## Choosing among crystals of space group Imm2 by their minimum direct gaps

We search 11 crystals of space group Imm2 for a minimum direct gap of 2.4 eV, allowing 0.1 eV. The candidates are calculated one after another with LDA, using CP2K 2026.2. For each candidate the formation energy is already known from earlier calculations:

| candidate | formation energy (eV/atom) |
|---|---|
| Sc2Al2GaSb5 | -0.26 |
| AlIn2AsP2 | -0.34 |
| Ga3AsP2 | -0.39 |
| Sc2Al2GaP5 | -0.68 |
| Sc2Al2GaN5 | -1.61 |
| Mg2Cd3O5 | -1.72 |
| GaInBP3 | -0.09 |
| Al3Sb2P | -0.31 |
| Al3AsP2 | -0.59 |
| Sc2Al2GaAs5 | -0.57 |
| Mg3Se2S | -1.26 |

Among crystals of space group Imm2, a higher formation energy mostly goes with a smaller minimum direct gap, according to earlier results. We use this to choose the next candidate.

1. Our first choice is Sc2Al2GaSb5, and its minimum direct gap is 0.7 eV.
2. Too low. A lower formation energy should help, so the next candidate is Sc2Al2GaN5, with a formation energy of -1.61 eV/atom. It gives 2.5 eV.

The search is therefore complete after two runs, and this crystal is the answer.